This search runs through 15 crystals that contain lead one at a time, calculating the minimum direct gap with HSE06@PBE in GPAW 26.7.0, until one gives 1.2 eV within 0.1 eV. The crystal structures were relaxed beforehand with rev-vdW-DF2.

Known beforehand for all candidates is the mean atomic mass, given here:

```
candidate         mean atomic mass (u)
MgPbS2 (R3m)                        74
PbSnS2 (P4mm)                       98
Pb2O3 (Cmcm)                        92
PbO (Cmce)                         112
Pb4TeSe2S (Cm)                     143
MgPbO2 (P4/nmm)                     66
Pb2SeS (P4/mmm)                    131
PbIF (P4/nmm)                      118
GePbO2 (P4/nmm)                     78
Pb4TeSeS2 (Pm)                     137
PbSe (rock salt)                   143
ZnPbSe2 (R3m)                      108
CdPbO2 (P4/nmm)                     88
HgPbSeS (R3m)                      130
TaPb2BiO6 (Pmm2)                    90
```

For crystals that contain lead, earlier results link a higher mean atomic mass to a smaller minimum direct gap in most cases. Candidates are chosen with this in mind.

1. First, Pb2O3 is calculated. Result: 1.8 eV.
2. The result exceeds the target. Next comes PbO, whose mean atomic mass is higher at 112 u. Result: 2.6 eV.
3. The result for PbO moved away from the target, against the rule of thumb. The mean atomic mass alone does not decide the outcome. The search continues. Since the value is above the target, the search moves to a higher mean atomic mass. Pb4TeSe2S, at 143 u, yields 1.3 eV.

This matches 1.2 eV within the tolerance. The search ends here.